The task is to find the strain along [0001] under uniaxial stress at which GdAlGa2O6 (R3) has a uniaxial stress of 1.4 GPa, to within 0.3 GPa. The calculations use MACE-MPA-0 in MACE. For this question, results exist at -1.5, -0.75, +0.75 and +1.5 % only.

The first run, at −0.75 %, gives −1.5 GPa. The value so far is too low. Since more stretching needs more tensile stress, the next setting to try is +1.5 %, which gives 3.0 GPa.

The last two results, joined by a straight line, reach the target at about +0.70 %. Taking the nearest available setting, +0.75 %, gives 1.5 GPa. This is within the tolerance, so the search ends here.